Here we search for the strain along [100] under uniaxial stress that gives VMnO4 (Cmcm) a uniaxial stress of 5.2 GPa, within 0.5 GPa. Each run is a calculation with LDA in VASP. We can only run the calculations at the following settings: -3, -1.5, +1.5 and +3 %. Values in between are not available.

Our first run is at −3 %. It gives −5.3 GPa. So far the value is too low. Here some physics helps: more stretching needs more tensile stress. Following that, we try −1.5 % and get −2.7 GPa. With a straight line through the two latest results, we expect the target near +3.1 %. The nearest setting we have is +3 %, and there we get 5.3 GPa. That is close enough to the target of 5.2 GPa, so the search stops here after three runs.